The aim was to find the strain along [001] under uniaxial stress that brings the transverse strain of TiTaC2 (P2/m) to 0.19 %, within 0.03 %. The calculations used r2SCAN in VASP 6.6.1. The calculations are limited to -1.5, -0.75, +0.75 and +1.5 %.

The starting point was +0.75 %, which gave −0.16 %. So far the result is too low. It is known that a crystal that is stretched in one direction usually shrinks across it. The search therefore moves to −1.5 %. There the value is 0.34 %. From the last two runs, a linear estimate puts the target at about −0.82 %. The run at the nearest setting, −0.75 %, yielded 0.17 %. This lies within the tolerance of the target value. No further runs are needed.